We want to find the share of N replaced by As at which ScAlIn4N6 (P3m1) has a bulk modulus of 64.55 GPa, give or take 2.00 GPa. To do so, we run calculations with PET-MAD-S 1.6 in UPET. The calculations can only be carried out at a fixed set of settings, namely 33.3, 66.7, 83.3 and 100 %.

The search opens at 100 %, with a result of 58.99 GPa. The first run already used a setting at one end of the available range, and its result came out too low. That leaves only settings on one side to try, so the next run uses 83.3 %. It gives 65.39 GPa.

This is close enough to the target of 64.55 GPa, so the search stops after two runs. Between the calculated points, the exact value of 64.55 GPa would fall at roughly 85.5 %.